### Searching point defects in crystals that contain gallium for a target change in volume per atom

We have 11 point defects in crystals that contain gallium and want the one whose change in volume per atom is 0.835 %, within 0.080 %. Each candidate gets its own GFN1-xTB calculation in tblite, one after another.

From earlier calculations we already know the distance to the site's neighbours of each candidate, which is listed here:

```
candidate    crystal structure                                                              defect  mean distance to neighbours (Å)
Ga3InP4                    R3m  Cd-doped, +3% biaxial strain in the (0001) plane, cell of 32 atoms                             2.61
AlGaIn2P4                P-4m2                                                            12.5% Sn                             2.57
Ga2In2AsP3                 R3m                                          Si-doped, cell of 32 atoms                             2.30
GaAlP2                   P-4m2                                          Zn-doped, cell of 32 atoms                             2.54
Ga4InAs5                   R3m                                          Mg-doped, cell of 40 atoms                             2.48
Al3Ga3As4P2               P3m1                                          In-doped, cell of 36 atoms                             2.63
AlGa2As2P                 P3m1                                          Te-doped, cell of 24 atoms                             2.75
AlGa4As5                   I-4                                           S-doped, cell of 30 atoms                             2.52
AlGaIn3P5                  R3m                                          Hg-doped, cell of 40 atoms                             2.62
AlGaInP3                  P3m1                                          Mg-doped, cell of 24 atoms                             2.49
GaAs                    Cmc2_1  C-doped, +1% biaxial strain in the (10-10) plane, cell of 32 atoms                             2.14
```

Among earlier results for point defects in crystals that contain gallium, those with a larger distance to the site's neighbours mostly have a larger change in volume per atom, so that is what guides the choice here.

1. The first calculation is for Te-doped AlGa2As2P, and the result is 4.526 %.
2. The value lies above the target. A crystal with a smaller distance to the site's neighbours should help, so Si-doped Ga2In2AsP3 (2.30 Å) is next, giving -0.273 %.
3. Since that is too low, Mg-doped AlGaInP3, with a larger distance to the site's neighbours of 2.49 Å, is next. Result: 0.775 %.

The result for Mg-doped AlGaInP3 is 0.775 %, close enough to 0.835 %, and that took three runs in total.